Our question concerns SrHfO3 (cubic perovskite): what pressure brings its lattice parameter a to 4.0863 Å, give or take 0.0030 Å? To find out, we run PBEsol calculations in GPAW. The set of possible settings is fixed: runs can be made at 0, 2, 4 and 8 GPa, but not at any other value.

Our first run is at 0 GPa, and it comes out at 4.1147 Å. Our current result is too high, and we know that pressure usually shortens the lattice parameters. This tells us which side of the range to search, and the next run, with 4 GPa, gives 4.0848 Å. This lies within the tolerance of the target, so the search ends here. An interpolation between the runs places the exact value of 4.0863 Å at about 3.80 GPa.